Task: find the share of P replaced by As at which the volume per atom of LuScP2 (P4/mmm) reached 20.998 Å³, within 0.100 Å³. Calculations were run with PBE in VASP 6.6.1. Only the settings 0, 25, 50, 75 and 100 % were available for runs.

A first calculation at 0 % gave 20.055 Å³. The first run had used a setting at one end of the range, and its result was too low. Only settings on one side were left, so 50 % came next. It gave 21.019 Å³.

That met the target within the tolerance. The search was closed after two runs. By interpolation between the runs, the setting for exactly 20.998 Å³ was about 48.9 %.